Finding the pressure that gives SrHfAl2O6 (R32) the wanted effective electron mass

Goal: an effective electron mass of 0.962 mₑ for SrHfAl2O6 (R32), within 0.010 mₑ, by tuning the pressure. Calculations: r2SCAN in GPAW 26.7.0. Runs are possible at 0, 4, 8 and 16 GPa and at no other setting.

I started at 0 GPa and got 0.734 mₑ.

My starting point was already at the end of the range, and the result there was too low. That leaves only one direction to go, so the next run was 8 GPa, which gave 0.822 mₑ.

A straight line through the last two runs reaches the target at about 20.7 GPa. The nearest setting available is 16 GPa, which gives 0.964 mₑ.

This is within tolerance, so the search ends after three runs.